For GeS2 (2H-MoS2 type), the biaxial strain in the plane normal to [001] is changed until the volume per atom comes to 18.00 Å³, within 0.07 Å³. Method: PBE+D3(BJ). Program: the unnamed code. Runs are available only at -2.1, -1.71, 0, +1.09 and +3.33 %.

Starting at −1.71 % gives 17.59 Å³. So far the value is too low. The search moves to 0 % because stretching a crystal usually gives it more volume. Result: 18.01 Å³. That is close enough to 18.00 Å³. Search done after two runs. An interpolation between the runs puts exactly 18.00 Å³ at about −0.041 %.